Calculations with r2SCAN in the unnamed plane-wave code are made one candidate at a time, to find which of 10 crystals that contain gallium has a band gap of 0.70 eV, within 0.07 eV.

The table below lists the formation energy of each candidate, taken from earlier calculations.

| candidate | formation energy (eV/atom) |
|---|---|
| Ga4InP5 (R3m) | -0.470 |
| Ga2In2AsP3 (R3m) | -0.410 |
| GaP (zinc blende) | -0.527 |
| AlGa (Cmcm) | 0.193 |
| Zn2GaPN4 (I-4) | -0.594 |
| Ga7In (I4/mmm) | 0.145 |
| AlGaInSb3 (Cm) | -0.240 |
| Ga6Sb3As2P (Cm) | -0.303 |
| Ga6SbAsP4 (C222) | -0.426 |
| GaIn5N6 (P3m1) | -0.146 |

Earlier results for crystals that contain gallium show that those with a higher formation energy mostly have a smaller band gap, which helps guide the choice.

The search starts with Ga4InP5, which gives 1.52 eV.

Since the value is above the target, AlGaInSb3 follows, its formation energy of -0.240 eV/atom being higher. It returns 0.69 eV.

Done: AlGaInSb3 gives 0.69 eV, which meets the target after two runs.